**Tuning the density of Nb2AsP (Imm2) by strain along [010] under uniaxial stress**

For Nb2AsP (Imm2), the strain along [010] under uniaxial stress is varied until the density comes within 0.005 g/cm³ of 7.441 g/cm³, with each setting calculated in VASP 6.6.1 at the PBEsol level. Only the settings -1.5, 0, +1.5 and +3 % are available for runs.

A first calculation at +1.5 % yields 7.383 g/cm³. The value obtained so far is too low. Since stretching a crystal usually lowers its density, the next run is made with -1.5 %, which gives 7.443 g/cm³.

This is within the tolerance around the target of 7.441 g/cm³, and the search is ended after two runs. If the results are interpolated, a value of exactly 7.441 g/cm³ corresponds to a setting of about -1.40 %.